Calculations with PBEsol in VASP determine the pressure that brings the melting point of W (bcc) to 3621.37 K within 30.00 K. Melting was simulated with a machine-learned potential, and the result corrected to PBEsol. Only the settings 0, 4, 8 and 12 GPa are available for runs.

At 0 GPa: 3439.65 K.

With the value from the extreme setting too low, the search moves inward to 4 GPa, which gives 3618.27 K. That matches 3621.37 K within tolerance, and the search stops here, after two runs.